Finding the biaxial strain in the (010) plane at which Si3Ge3N8 (Pm) reaches a target mean nearest-neighbour distance

To find the biaxial strain in the (010) plane that brings the mean nearest-neighbour distance of Si3Ge3N8 (Pm) to 1.7782 Å (tolerance 0.0010 Å), we ran a series of PBEsol calculations in GPAW 26.7.0. Only the settings 0, +0.75, +1.5 and +2.25 % are accessible in the present set of runs.

Starting from 0 %, we obtain 1.7685 Å. At this stage the result was too low. It is known that stretching a crystal usually moves its atoms apart, so +1.5 % was chosen next, giving 1.7816 Å. The runs at 0 % and +1.5 % bracket the target. An intermediate run at +0.75 % gives 1.7750 Å. No setting reached the target of 1.7782 Å. The neighbouring settings +0.75 % and +1.5 % bracket it, but neither result lies within the tolerance. The closest is +0.75 %, with 1.7750 Å, and linear interpolation between the two results places the target at about +1.11 %.